Calculations with PET-OMat-S in UPET were used to find the pressure giving La4NiPdO8 (C2/m) a volume per atom of 14.45 Å³, within 0.05 Å³. No runs were possible between or beyond the listed settings, which were 0, 1.5, 3 and 4.5 GPa.

The search began at 0 GPa, which gave 15.30 Å³. With the value so far too high, the search moved to the side indicated by the physics, because pressure lowers the volume per atom. The run at 1.5 GPa gave 14.79 Å³.

From the last two runs, a linear estimate pointed to about 2.5 GPa. At 3 GPa, the nearest setting available, the result was 14.53 Å³. Still short of the target after a step in the right direction, the search continued to 4.5 GPa. It gave 14.30 Å³. The search ended without a match. The settings 3 GPa and 4.5 GPa are neighbours, and their results bracketed 14.45 Å³, yet both fell outside the tolerance. The nearest was 3 GPa, at 14.53 Å³. Linear interpolation between them placed the target at about 3.5 GPa.